Tuning the volume per atom of InAg3Au (R3m) by biaxial strain in the (0001) plane

Using UPET with PET-OMAD-S, we search for the biaxial strain in the (0001) plane giving InAg3Au (R3m) a volume per atom of 17.37 Å³, within 0.05 Å³. Only the settings -3, -1.5, 0, +1.5 and +3 % are available for runs.

The first run, at +1.5 %, gives 18.11 Å³. It is known that stretching a crystal usually gives it more volume. As the current value is too high, the search moves to 0 % and obtains 17.84 Å³.

Next, a linear estimate: about −2.6 %. The nearest available setting is −3 %, and it gives 17.38 Å³. Since this falls within the tolerance, no further run is needed.